## Setting the lattice parameter a of PbS (rock salt) by adjusting the share of Pb replaced by Mg

Here I determine the share of Pb replaced by Mg at which PbS (rock salt) reaches a lattice parameter a of 5.17 Å, within 0.04 Å, by calculation with PBEsol in VASP. The settings available to me are 0, 25, 50, 75 and 100 %, and nothing in between.

Starting at 75 %, I get 5.43 Å. The value is above the target. To learn which direction lowers it, I run a second point at 50 % and get 5.62 Å.

Since the last step went the wrong way, I reverse and calculate at 100 %. The result is 5.18 Å. The run at 100 % gives 5.18 Å, which lies within the tolerance. So the answer is 100 %, found in three runs.